The task is to find which of 11 films that contain cadmium has an ionisation energy of 5.90 eV, within 0.09 eV. For this, the ionisation energy of one candidate after another is calculated with PBE, using VASP 6.6.1.

The table below gives the mean nearest-neighbour distance for each candidate, as obtained in earlier calculations.

```
candidate            crystal structure                    film  mean nearest-neighbour distance (Å)
ZnCdHgS3(11-20)                   P3m1                   6.1 Å                                 2.41
MgCdTe2(11-20)                    P3m1                   7.0 Å                                 2.78
BaCd2P2(10-11)                   P-3m1                   3.4 Å                                 2.72
MgCdS2(11-20)                     P3m1                   4.1 Å                                 2.41
SrCd2P2(0001)                    P-3m1                  22.0 Å                                 2.74
Cd2Si2SbAs3(11-20)                   –  8 Å, Sb at the surface                                 2.45
Sr3Cd3Ge3Te8S4(100)                  –  13 Å, S at the surface                                 2.65
MnCdTe2(11-20)                     R3m                   9.2 Å                                 2.73
CdPb3S4(11-20)                    R-3m                   8.3 Å                                 2.68
CdO(110)                   zinc blende                   7.3 Å                                 2.16
CdSO4(100)                      Pmn2_1                   9.9 Å                                 1.62
```

Earlier results for films that contain cadmium show that those with a larger mean nearest-neighbour distance mostly have a lower ionisation energy. This is used to guide the choice of the next candidate.

A value of 4.73 eV is obtained for MnCdTe2(11-20), the first candidate. This result is too low, so a crystal with a smaller mean nearest-neighbour distance is chosen next: ZnCdHgS3(11-20), whose mean nearest-neighbour distance is 2.41 Å. It gives 5.86 eV. The target, 5.90 eV, is met within the tolerance, so the search ends with this crystal after two runs.